### Screening crystals that contain zinc for a target band gap

The question addressed here is which of 11 crystals that contain zinc has a band gap of 1.026 eV, within 0.030 eV. The band gap is calculated with revPBE+D3(BJ) in VASP, one candidate at a time. All values refer to crystal structures that had been relaxed with PBEsol in an earlier step. For all candidates, the mean atomic mass is available beforehand. The values are as follows.

```
candidate	mean atomic mass (u)
ZnCd3Te4 (Cm)	114
Zn5TeSeS3 (C222)	63
Zn2Cd4Se3S3 (Pm)	76
ZnCd2S3 (P3m1)	64
ZnCd2Se3 (P3m1)	88
Zn5TeSeS3 (Imm2)	63
ZnCd2Te3 (Cc)	112
ZnCd2Te3 (Imm2)	112
MgZnO2 (R3m)	30
MgZn3Cd2O6 (Cm)	45
Mg2Zn3CdO6 (Cm)	38
```

The choice is guided by earlier results for crystals that contain zinc, in which those with a higher mean atomic mass mostly have a smaller band gap.

1. A first calculation for ZnCd2Te3 (Imm2) yields 0.974 eV.
2. Since the value is too low, a candidate with a lower mean atomic mass follows, namely ZnCd2Se3 with 88 u. The calculation gives 0.786 eV.
3. The value obtained for ZnCd2Se3 departs from the target rather than approaching it. This shows that the mean atomic mass is not the only relevant factor, and further candidates are considered. With the value too low, ZnCd2S3 is chosen next for its lower mean atomic mass of 64 u. Its result is 1.411 eV.
4. A straight line through the last two results puts the target at a mean atomic mass of about 79 u. Zn2Cd4Se3S3 comes nearest among those left, at 76 u. It gives 1.024 eV.

This crystal is the one looked for, and no further candidates need to be examined.